We look for the strain along [001] under uniaxial stress that brings the mean nearest-neighbour distance of Ti2PdPtSi2 (Pmn2_1) to 2.508 Å within 0.002 Å, using PBE in VASP 6.6.1. Runs are possible at -2.4, -1.2, 0, +1.2 and +2.4 %, and at no other setting.

A first run at 0 % returns 2.491 Å. The current result is too low. We use the fact that stretching a crystal usually moves its atoms apart and choose +2.4 % as the next setting. This run gives 2.508 Å. This matches the target 2.508 Å within the tolerance, so no further run is needed. The search uses two runs.